One candidate at a time, the Debye temperature of 10 crystals of space group Pm-3m is calculated with SevenNet-l3i5 in SevenNet 0.13.0 until one comes to 231 K within 20 K. For each candidate, the mean nearest-neighbour distance from earlier calculations is as follows.

| candidate | mean nearest-neighbour distance (Å) |
|---|---|
| La3ScO | 2.7578 |
| Mn4N | 2.0267 |
| CeZr3O8 | 2.2519 |
| La3InO | 2.7689 |
| VMn3N | 2.0058 |
| Co4N | 2.0174 |
| ZnPb3S4 | 2.9219 |
| Ti4C3N | 2.1619 |
| MnIn4Ni8Re3 | 2.5707 |
| La3GaO | 2.7325 |

In crystals of space group Pm-3m, as earlier results show, a lower Debye temperature mostly accompanies a larger mean nearest-neighbour distance. The search uses this as a guide.

The search starts with Co4N, which gives 372 K.

That is too high. The next candidate has a larger mean nearest-neighbour distance: CeZr3O8 (2.2519 Å), which gives 549 K.

Against the rule of thumb, CeZr3O8 lands further from the target. The mean nearest-neighbour distance alone does not decide the outcome, and the search goes on. As the value is above the target, La3ScO is chosen next for its larger mean nearest-neighbour distance of 2.7578 Å. It yields 201 K.

Drawing a straight line through the last two points gives a mean nearest-neighbour distance of roughly 2.7142 Å. Nearest among the rest is La3GaO (2.7325 Å), yielding 192 K.

The result for La3GaO moved away from the target, against the rule of thumb, so the mean nearest-neighbour distance is not all that counts. The search continues. As the value is below the target, MnIn4Ni8Re3 is chosen next for its smaller mean nearest-neighbour distance of 2.5707 Å. It yields 236 K.

That matches the target of 231 K within the tolerance, so this is the crystal looked for, found after five runs.